The aim of this part was to find the strain along [100] under uniaxial stress at which the effective electron mass of Sc2AlIn3N6 (Pm) reached 0.33 mₑ, within 0.01 mₑ. To answer this, calculations were run with r2SCAN in VASP. The only settings at which runs could be carried out were -2, -1, 0, +1 and +2 %.

The first setting tried was 0 %, and the result was 0.41 mₑ.

The value was above the target. Since one run could not show the direction, a second run was made at −1 %, which gave 0.45 mₑ.

A linear estimate based on the last two runs gave about +2.0 %. The run at the nearest available setting, +2 %, gave 0.33 mₑ.

As this was close enough to 0.33 mₑ, the search was finished.